This protocol describes a search through 10 crystals of space group P-3m1 that contain silicon for a density of states near the Fermi level of 0.73 states/eV per atom, within 0.02 states/eV per atom. The candidates are calculated one by one with FLEUR MaX-R8.1 at the LDA level. All structures come from a preceding relaxation carried out with PBE.

The table below lists the mean atomic mass of each candidate, which is already known.

```
candidate   mean atomic mass (u)
HfNbIn2Si2                 92.87
CoNi2Si6                   38.31
ZrHfIn2Si2                 92.59
NiPt2Si6                   68.60
CaAl2Si2                   30.04
NiPd2Si6                   48.89
HfMnIn2Si2                 86.54
AlCo2Si2                   40.20
Co2NiSi6                   38.34
HfTiIn2Si2                 85.36
```

For crystals of space group P-3m1 that contain silicon, earlier results indicate that the density of states near the Fermi level is mostly higher when the mean atomic mass is higher. The next candidate is chosen with this in mind. Run 1: CaAl2Si2, which gives 0.14 states/eV per atom. That is too low, so a crystal with a higher mean atomic mass is next: ZrHfIn2Si2, with a mean atomic mass of 92.59 u. It gives 0.76 states/eV per atom. The last two results, on a straight line, point to a mean atomic mass of roughly 89.56 u. Among those left, HfMnIn2Si2 is closest (86.54 u). Result: 0.72 states/eV per atom. This value matches the target of 0.73 states/eV per atom, so the crystal is the one sought, and we stop here.